**Finding the pressure that gives BaLa2TiO6 (R32) a set mean nearest-neighbour distance**

At which pressure would the mean nearest-neighbour distance of BaLa2TiO6 (R32) come to 2.100 Å, within 0.001 Å? We answered this with PBE runs in the unnamed code. The search was limited to the settings for which runs were possible, namely 0, 2, 4 and 8 GPa.

A first run at 0 GPa gave 2.113 Å. The value was too high. Since pressure usually brings the atoms closer together, the next run used 2 GPa, which gave 2.106 Å. Following a straight line through the previous two runs to about 3.7 GPa, we ran at the nearest setting, 4 GPa, and obtained 2.100 Å. The value was within the tolerance, which ended the search.